This search looks for the pressure that brings the lattice parameter b of Ti2SiGe (Pmmm) to 3.708 Å within 0.004 Å. All runs use PBEsol in CP2K. Only the settings 0, 5, 10 and 20 GPa were available for the runs.

The search begins at 0 GPa, with a result of 3.784 Å. The value so far is too high. Since pressure usually shortens the lattice parameters, the next setting is 10 GPa, which gives 3.740 Å. The last two runs, joined by a straight line, point to about 17.3 GPa. The run is made at 20 GPa, the nearest available setting, with a result of 3.706 Å. With this value inside the tolerance, the search stops after three runs.